Finding the share of Ge replaced by Sn that gives SiGe3O8 (C2/m) a wanted lattice parameter c

For SiGe3O8 (C2/m), we look for the share of Ge replaced by Sn that brings the lattice parameter c to 4.6089 Å, within 0.0200 Å. Each setting is calculated with PBEsol, using the unnamed code. The available settings are 0, 33.3, 66.7 and 100 %. Runs at other values are not possible.

Starting at 0 %, the value comes out as 4.3753 Å. First run: extreme setting, value too low. Only the settings on one side remain, so 66.7 % comes next. Result: 4.5955 Å. That is within tolerance: 66.7 % gives 4.5955 Å, after two runs in all.